For ZnCdCl4 (single layer), the biaxial strain in its plane is sought at which the minimum direct gap equals 3.985 eV to within 0.009 eV. The calculations use LDA in CP2K 2026.2. Runs may be made at 0, +1.2, +2.4 and +3.6 %. No other settings are possible.

At +2.4 %, the first calculation yields 3.929 eV. As the value is below the target and one run cannot show the direction, the next run is at +1.2 %. The result is 3.989 eV. Since this is within the tolerance, the search is closed, having taken two runs in total.